**Tuning the change in volume per atom of GaBSbN (R3m) by pressure**

This section determines the pressure at which the change in volume per atom of GaBSbN (R3m) reaches −2.6 %, within 0.3 %. The answer is obtained from PET-MAD-S 1.6 calculations in UPET 0.3.1. The available runs are restricted to the settings 3, 6, 9 and 12 GPa.

At 9 GPa, the first run yields −7.3 %.

As the value is too low and its dependence on the setting is not yet known, the next run is placed at 3 GPa. It gives −2.8 %. At 3 GPa the result is −2.8 %, which meets the target of −2.6 %. The search took two runs.